# Search over pressure for a prescribed change in volume per atom of Li4MgZnSiGeO8 (Pm)

To identify the pressure giving a change in volume per atom of −1.4 % (tolerance 0.2 %) for Li4MgZnSiGeO8 (Pm), we performed rigid-ion Morse calculations in LAMMPS at several settings. Runs are available at 1.5, 3, 4.5 and 6 GPa and at no other settings.

We began at 4.5 GPa, which yields −3.7 %. As the result lies below the target and one point alone does not show which way to proceed, we tried 3 GPa next, obtaining −2.5 %. From the last two runs, a linear estimate puts the target at approximately 1.6 GPa. At 1.5 GPa, the closest available setting, the value is −1.3 %. This lies within the tolerance, and the search ends here.